Screening crystals that contain copper by minimum optical phonon frequency

We search 11 crystals that contain copper for a minimum optical phonon frequency of 88.94 cm⁻¹, allowing 2.00 cm⁻¹. One candidate at a time is calculated with PET-OMat-S in UPET. Table: bulk modulus for each candidate, taken from earlier calculations.

```
candidate,bulk modulus (GPa)
YZnCu (Imm2),69
ScGaCu2Se4 (I-4),60
Cu2AgRh (P3m1),145
CoCuTeSe (R3m),83
CoCuSi4 (R-3m),132
CuAuSb2 (P-3m1),77
Rb4CuPBr3 (P-6m2),14
Cu8Ru (I4/mmm),154
ZrCu2PbSe4 (Pm),60
CuAuPdSn (Pmm2),116
Al3NiCuPt (P4mm),148
```

For crystals that contain copper, earlier results link bulk modulus and minimum optical phonon frequency: where the bulk modulus is higher, the minimum optical phonon frequency is mostly higher. This trend guides the choice.

We start with ZrCu2PbSe4 and obtain 46.36 cm⁻¹. Too low, so we move to a higher bulk modulus. For CoCuSi4, with 132 GPa, the result is 89.82 cm⁻¹. That meets the tolerance. The search ends here after two runs.